At what biaxial strain in the (010) plane does Mn2CrNi3P3 (Amm2) reach a density of states near the Fermi level of 0.823 states/eV per atom, within 0.005 states/eV per atom? I worked it out with PBEsol calculations in VASP 6.6.1. I can only run the calculations at -3, -2, -1 and 0 %, so the answer has to come from one of those settings.

My first run was at 0 %, which gives 0.728 states/eV per atom.

A run at one limit of the range gave a value that is too low. The search can only move inward from there. Next comes -2 %, with a result of 0.771 states/eV per atom.

Right direction, not far enough. Going on to -3 % gives 0.826 states/eV per atom.

That falls inside the tolerance, and the search took three runs in total.